The aim is to determine the biaxial strain in the (001) plane for which CdCu2SnTe4 (I-42m) attains a density of 6.149 g/cm³, within a tolerance of 0.007 g/cm³. The calculations are carried out in UPET with PET-OMAD-S. Calculations are available only at the following settings: -1.2, 0, +1.2 and +2.4 %.

The initial setting is 0 %, and the corresponding result is 6.094 g/cm³.

So far the result is too low. It is known that stretching a crystal usually lowers its density. The search therefore moves to -1.2 %, which yields 6.146 g/cm³.

This value meets the target of 6.149 g/cm³ within the tolerance, which concludes the search.